The minimum direct gap of ZnCdTe2 (P3m1) as a function of thickness of a film with (11-20) faces: work so far

At which thickness of a film with (11-20) faces does ZnCdTe2 (P3m1) reach a minimum direct gap of 2.1 eV, within 0.1 eV? We settle this with WC calculations done in SIESTA 5.4.2. We did not relax the structures with the same method. They had been relaxed with PBE before these calculations. The calculations can be done at 4.5, 6.8, 9 and 11.3 Å and at no other settings.

Our first calculation was done at 11.3 Å. It gives 1.6 eV. The first run already used the setting at the end of the range, and its value came out too low. Only settings on one side remain, so the next run used 6.8 Å, which gave 2.1 eV. That meets the target of 2.1 eV within the tolerance, which ends the search after two runs.